This search covers 10 crystals of space group P4/nmm that contain fluorine. The target is a minimum direct gap of 5.72 eV, within 0.20 eV, and each candidate gets its own PBE run in CP2K. Geometries were taken from an earlier relaxation with PBEsol. We already have the mean atomic mass for each crystal, listed below.

\begin{tabular}{lr}
\hline
candidate & mean atomic mass (u) \\
\hline
PbClF & 87 \\
BaLiTeF & 73 \\
SrBrF & 62 \\
SrZnAsF & 62 \\
SrZnPF & 51 \\
ZnPbPF & 81 \\
CaClF & 32 \\
BaZnAsF & 74 \\
BaClF & 64 \\
SrClF & 47 \\
\hline
\end{tabular}

Earlier results show a trend for crystals of space group P4/nmm that contain fluorine. A higher mean atomic mass usually comes with a smaller minimum direct gap. We choose candidates with this in mind. The search begins with SrZnAsF. The result is 0.84 eV. That falls short. A lower mean atomic mass should help, so we take CaClF with 32 u. It yields 5.63 eV. This is the crystal we wanted. We stop here.